Calculations with PBE in VASP 6.6.1 determine which pressure brings the density of La2ScTiO6 (P4/mmm) to 6.038 g/cm³, within 0.010 g/cm³. The available settings are restricted to 0, 2, 4 and 8 GPa.

The first run, at 0 GPa, gives 5.971 g/cm³. So far the result is too low. It is known that pressure raises the density. The next setting is therefore 2 GPa, and it yields 6.042 g/cm³. The result matches 6.038 g/cm³ within the tolerance. The search ends here.